Search for the pressure that brings the lattice parameter c of Ru3Mo2 (P-3m1) to 22.160 Å, within 0.010 Å. The values are calculated with PBEsol in VASP. Only the following settings are available: 0, 2.5, 5 and 10 GPa.

At 0 GPa, the first run gives 22.263 Å. Because pressure usually shortens the lattice parameters and the current value is too high, the next setting to try is 5 GPa. This yields 22.138 Å. Between 0 GPa and 5 GPa the value crosses the target. The run at 2.5 GPa gives 22.199 Å. Neighbouring settings 2.5 GPa and 5 GPa bracket the target 22.160 Å. Both results miss the tolerance. So no available setting works. The nearest result belongs to 5 GPa: 22.138 Å. Interpolating linearly gives about 4.1 GPa.